In this example, the biaxial strain in the (010) plane is sought at which the in-plane stress of Al2GaInO6 (Cm) reaches −2.42 GPa, within 0.50 GPa. The question is answered by calculations with PBEsol in VASP. It should be kept in mind that runs are possible at -1.5, -0.75, +0.75 and +1.5 % and at no other settings.

The search is started at +0.75 %, where 2.51 GPa is obtained.

A value that is too high has been obtained. As more stretching needs more tensile stress, the next run is made at −1.5 %. This run yields −5.24 GPa.

The next setting is found with a straight line through the last two runs, which meets the target at about −0.68 %. At −0.75 %, the nearest setting available, a value of −2.58 GPa is obtained.

The difference from the target, −2.42 GPa, is now within the tolerance, so the search can be ended.